Using PET-OMAD-S+D3(BJ) in UPET, we calculate the Young's modulus of one candidate at a time, looking among 13 crystals of space group Cm for one that gives 342.81 GPa within 10.00 GPa.

The following table collects the mean nearest-neighbour distance of each candidate from earlier calculations.

| candidate | mean nearest-neighbour distance (Å) |
|---|---|
| AlInBN3 | 1.7257 |
| K4I2BrCl | 3.1949 |
| Al4GaP5 | 2.3441 |
| Si5PbC6 | 1.8939 |
| Al4Ga2AsP5 | 2.3466 |
| YBi2SbS6 | 2.6503 |
| Cd6SeS5 | 2.5051 |
| Al3GaIn2As3P3 | 2.3921 |
| Be2BrCl3 | 2.0419 |
| ZnCd3Se4 | 2.5124 |
| W4Te3Se5 | 2.5614 |
| Sc3Al3In2N8 | 2.0713 |
| YSc5GaN7 | 2.1781 |

For crystals of space group Cm, earlier results suggest that a larger mean nearest-neighbour distance usually goes with a lower Young's modulus. This helps us decide which candidate to try.

Starting with K4I2BrCl, we get a Young's modulus of 20.42 GPa. Since the value falls short, we look for a smaller mean nearest-neighbour distance. YSc5GaN7 has 2.1781 Å, and its result is 337.09 GPa. This lies within the tolerance, so the search ends with this crystal.